## Selecting from crystals that contain cobalt by maximum zone-centre phonon frequency without LO shift

The task is to find, among 12 crystals that contain cobalt, a crystal whose maximum zone-centre phonon frequency without LO shift is 263.73 cm⁻¹, with a tolerance of 6.00 cm⁻¹. Each candidate is calculated in turn using PBEsol in the unnamed plane-wave code.

The mean atomic mass of each candidate is known already. The values are these:

| candidate | structure | mean atomic mass (u) |
|---|---|---|
| Mn4FeCo3 | P4/mmm | 56.5 |
| Al4Co2RhRu | I4/mmm | 53.7 |
| CoRh | WC type | 80.9 |
| Co2SeS | P-6m2 | 57.2 |
| Co3As | Pm-3n | 62.9 |
| Al2CoO4 | spinel | 25.3 |
| Ta5CoMo4 | P4/mmm | 134.7 |
| Al5Co | P2/m | 32.3 |
| CoMo | Pmma | 77.4 |
| Al2Co | antifluorite | 37.6 |
| VCo2 | Immm | 56.3 |
| Fe4Co3Rh | P4/mmm | 62.9 |

Among crystals that contain cobalt, a higher mean atomic mass has mostly gone together with a lower maximum zone-centre phonon frequency without LO shift in earlier results, and this is used to choose among the candidates. First, Al2Co is calculated, giving 331.68 cm⁻¹. Since the value exceeds the target, the next candidate should have a higher mean atomic mass. This is VCo2, at 56.3 u, which yields 273.49 cm⁻¹. Assuming a straight line through the last two results gives an estimated mean atomic mass of 59.4 u. Of the candidates still open, Co2SeS, with 57.2 u, is closest. It gives 264.20 cm⁻¹. This crystal is therefore the one we were looking for, and no further candidates need checking.